Using tblite with GFN1-xTB, we calculate the Debye temperature of 12 crystals of two elements one at a time, until one reaches 1348 K within 30 K. Earlier calculations provide the mean nearest-neighbour distance of every candidate, which we collect here.

```
candidate  structure  mean nearest-neighbour distance (Å)
SiGe            Pmma                                 2.45
AlAs        wurtzite                                 2.41
TaNb6         I4/mmm                                 2.89
SiC            P-6m2                                 1.80
SiGe           P-6m2                                 2.46
SiSn4           R-3m                                 2.69
SiC3           P-4m2                                 1.70
Si3Sn           C2/m                                 2.45
InP        NiAs type                                 2.74
Si5Sn3         P-43m                                 2.47
TiRh7          Fm-3m                                 2.72
Ge4Sn            R3m                                 2.50
```

Among crystals of two elements, a larger mean nearest-neighbour distance has mostly gone together with a lower Debye temperature in earlier results. This helps us decide which candidate to try next. We begin with TaNb6, which gives 267 K. That lies below the target, so we look for a smaller mean nearest-neighbour distance. The choice is SiC, whose mean nearest-neighbour distance is 1.80 Å, and the result is 950 K. The result is below the target. We therefore choose a candidate with a smaller mean nearest-neighbour distance, namely SiC3 at 1.70 Å, and obtain 1349 K. Since this falls within the tolerance, this crystal is the answer, found after three runs.